# Finding the pressure at which Cu3SbP (P-6m2) reaches a target lattice parameter c

Here is how I found the pressure at which Cu3SbP (P-6m2) has a lattice parameter c of 6.621 Å, to within 0.004 Å. All runs were done with PBEsol in SIESTA. I should add that I can only run the calculations at 0, 5, 10 and 15 GPa and at nothing in between.

My starting point was 0 GPa, and the result there was 6.674 Å.

The value so far was too high, and since pressure usually shortens the lattice parameters, the next setting had to lie on the side that corrects this. I chose 10 GPa, which gave 6.619 Å.

Since this lies within the tolerance, the search was complete after two runs.

Interpolating between the runs, exactly 6.621 Å would be reached at about 9.64 GPa.